This example shows how to search 11 chlorine-doped crystals for a substitution energy of 3.713 eV, to within 0.200 eV, by calculating the substitution energy of one candidate at a time with SevenNet-0 in SevenNet 0.13.0. Earlier calculations provide the following values of the distance to the site's neighbours for the candidates.

```
candidate,crystal structure,defect,mean distance to neighbours (Å)
Mg3ZnO4,Pmm2,"Cl-doped, cell of 32 atoms",2.364
YTaO4,P2/c,"Cl-doped, cell of 24 atoms",2.468
ZrHf2NbN4,Cmmm,"Cl-doped, cell of 32 atoms",2.495
Na2BiSbO4,C2,"Cl-doped, cell of 32 atoms",2.768
Ba2I2O,Ibam,"Cl-doped, cell of 50 atoms",3.019
PtIrO4,P-42_1m,"Cl-doped, cell of 24 atoms",2.283
Cd4HgS5,R3m,"Cl-doped, cell of 30 atoms",2.872
Mg2SnPb3S6,P3m1,"Cl-doped, cell of 36 atoms",3.117
ZrP2O7,Pa-3,"Cl-doped, cell of 40 atoms",2.125
HfGeSe,P4/nmm,"Cl-doped, cell of 48 atoms",2.901
ZnSiO3,C2/m,"Cl-doped, cell of 30 atoms",2.345
```

A helpful pattern from earlier results on chlorine-doped crystals is that a larger distance to the site's neighbours usually comes with a lower substitution energy. We follow it when choosing. The first candidate is Cl-doped Na2BiSbO4. Its substitution energy comes out as 0.702 eV. We are below the target, so we go to Cl-doped PtIrO4, whose distance to the site's neighbours is smaller at 2.283 Å. This gives 1.944 eV. Too low. Following the rule of thumb, we move to a smaller distance to the site's neighbours and try Cl-doped ZrP2O7 (2.125 Å), which gives 3.666 eV. This is close enough, so this crystal is our answer after three runs.